### Matching a wanted minimum direct gap among crystals of three elements

Here the question is which crystal among 11 crystals of three elements reaches a minimum direct gap of 4.03 eV, within 0.10 eV. We calculate the minimum direct gap candidate by candidate with HSE06 in PySCF. The structures entering these calculations come from an earlier relaxation with PBE. For each candidate we already know the mean atomic mass, as listed below.

```
candidate         structure  mean atomic mass (u)
CsK3Cl4               Pm-3m                    49
In3As2P                P3m1                    88
CsPbBr3    cubic perovskite                   116
In4AsP3               P-43m                    78
BaSnO3     cubic perovskite                    61
Cd2SeS                 P3m1                    84
BaTiO3     cubic perovskite                    47
Ga3As2P                P3m1                    65
LiNbO3                 P4mm                    30
RbCuTe               P4/nmm                    92
ZnCdSe2                P3m1                    84
```

We can guide the search with a trend seen in earlier results for crystals of three elements: where the mean atomic mass is higher, the minimum direct gap is mostly smaller.

We begin the search with ZnCdSe2, obtaining a minimum direct gap of 1.32 eV. Too low. A crystal with a lower mean atomic mass should bring us closer, so we try BaTiO3 with 47 u, which gives 3.09 eV. Since we are below the target, the next candidate should have a lower mean atomic mass. We choose LiNbO3, whose mean atomic mass is 30 u, and get 3.98 eV. With this result the search is over, because this crystal is the one being sought.